Which biaxial strain in the (100) plane gives NaLaTi2O6 (I-42m) a density of 5.05 g/cm³, within 0.01 g/cm³? Runs with PBEsol in CP2K settle this. We may carry out runs at -2.4, -1.2, 0, +1.2 and +2.4 % and at no intermediate or additional settings.

The first run, at 0 %, gives 5.13 g/cm³.

So far the result is too high, and stretching a crystal usually lowers its density. This points to +1.2 %, where we obtain 5.05 g/cm³.

That lies within the tolerance, and the search is complete after two runs.